Which of 10 crystals with the wurtzite structure has a minimum direct gap of 1.488 eV, within 0.200 eV? The minimum direct gap is calculated with HSE06@PBE in GPAW, one candidate at a time. Before these calculations, the structures had been relaxed with LDA.

Below, each candidate is listed with its mean atomic mass, which is known beforehand.

<table>
<tr><th>candidate</th><th>mean atomic mass (u)</th></tr>
<tr><td>AlN</td><td>20.5</td></tr>
<tr><td>CdTe</td><td>120.0</td></tr>
<tr><td>CdS</td><td>72.2</td></tr>
<tr><td>AlSb</td><td>74.4</td></tr>
<tr><td>ZnTe</td><td>96.5</td></tr>
<tr><td>BN</td><td>12.4</td></tr>
<tr><td>AlP</td><td>29.0</td></tr>
<tr><td>GaN</td><td>41.9</td></tr>
<tr><td>AlAs</td><td>51.0</td></tr>
<tr><td>SiC</td><td>20.0</td></tr>
</table>

In crystals with the wurtzite structure, as earlier results show, the minimum direct gap is mostly smaller where the mean atomic mass is higher. This points to which candidate to take. Our first choice is SiC, and its minimum direct gap is 5.127 eV. This is too high, so the next candidate should have a higher mean atomic mass: CdS, with 72.2 u. It gives 2.191 eV. A straight line through the last two results puts the target at a mean atomic mass of about 84.7 u. Among the remaining candidates, AlSb comes nearest, with 74.4 u, and gives 1.638 eV. The search is therefore complete after three runs, and this crystal is the answer.